Among 11 crystals that contain yttrium, we seek one whose density of states at the Fermi level is 0.559 states/eV per atom, to within 0.020 states/eV per atom. Each candidate is calculated in turn with PBE, using CP2K 2026.2.

We have at our disposal the mean atomic mass of each candidate, listed in the table below.

| candidate | mean atomic mass (u) |
|---|---|
| YTaC2 (R-3m) | 73.5 |
| LaYPt4Si4 (P4mm) | 112.0 |
| YAlInP3 (I4mm) | 53.9 |
| YAlInAs3 (I4mm) | 75.9 |
| YAlInSb3 (I4mm) | 99.3 |
| RbYCr2O6 (P4/mmm) | 37.4 |
| CsYCr2O6 (P4/mmm) | 42.2 |
| LaYPt4Ge4 (P4mm) | 129.9 |
| YB6 (Pm-3m) | 22.0 |
| LaYPt4Sn4 (P4mm) | 148.3 |
| YNbC2 (R-3m) | 51.5 |

For crystals that contain yttrium, earlier results indicate that the density of states at the Fermi level is mostly higher where the mean atomic mass is higher. The choice of candidate is guided accordingly. Starting with YAlInP3, we obtain 0.395 states/eV per atom. Too low a value calls for a higher mean atomic mass. The next candidate is YAlInSb3, at 99.3 u, and it yields 0.473 states/eV per atom. The result falls short of the target. We therefore turn to LaYPt4Si4, whose mean atomic mass is higher at 112.0 u, and obtain 0.512 states/eV per atom. The last two results suggest, on a straight line, a mean atomic mass of about 127.3 u. We therefore calculate LaYPt4Ge4, whose mean atomic mass of 129.9 u is the closest remaining, and obtain 0.552 states/eV per atom. The result matches the target of 0.559 states/eV per atom within the tolerance, so this is the crystal we were looking for.